The task is to find, among 12 hydrogen-doped crystals, a crystal whose substitution energy is 2.751 eV within 0.100 eV. The calculations use PBEsol in VASP. They are done one candidate at a time.

For each candidate, earlier calculations provide the distance to the site's neighbours. These values are collected below.

| candidate | crystal structure | defect | mean distance to neighbours (Å) |
|---|---|---|---|
| LiF | wurtzite | H-doped, cell of 36 atoms | 1.879 |
| Zr2HfCN2 | P3m1 | H-doped, cell of 24 atoms | 2.336 |
| SrTiO3 | P4/mbm | H-doped, cell of 30 atoms | 2.012 |
| ZrHf4N5 | R-3m | H-doped, cell of 30 atoms | 2.273 |
| Hf3CN2 | P2/m | H-doped, cell of 24 atoms | 2.304 |
| SiO2 | P6_322 | H-doped, cell of 36 atoms | 1.787 |
| Ta2O5 | Cmmm | H-doped, cell of 28 atoms | 1.967 |
| ZrO2 | P4_2/nmc | H-doped, cell of 24 atoms | 2.027 |
| Si4GeC3 | P-43m | H-doped, cell of 32 atoms | 2.231 |
| Mg4ZnO5 | R-3m | H-doped, cell of 40 atoms | 2.178 |
| In2SiGeO7 | Cm | H-doped, cell of 33 atoms | 1.896 |
| GeO2 | Pbcn | H-doped, cell of 24 atoms | 2.000 |

For hydrogen-doped crystals, distance to the site's neighbours and substitution energy tend to move in opposite directions. A larger distance to the site's neighbours mostly means a lower substitution energy. This trend steers the search. We start with H-doped LiF. The result is 5.197 eV. We are above the target. We pick a crystal with a larger distance to the site's neighbours. That is H-doped ZrO2, with 2.027 Å, and it gives 5.546 eV. The rule of thumb does not hold for H-doped ZrO2. Its result moved away from the target. Clearly, the distance to the site's neighbours is not the only factor. We are above the target. We pick a crystal with a larger distance to the site's neighbours. That is H-doped ZrHf4N5, with 2.273 Å, and it gives 3.153 eV. Drawing a straight line through the last two results gives about 2.314 Å for the distance to the site's neighbours. Of those left, H-doped Hf3CN2 (2.304 Å) is nearest: 2.797 eV. This is the crystal we were looking for. Its result matches the target, 2.751 eV.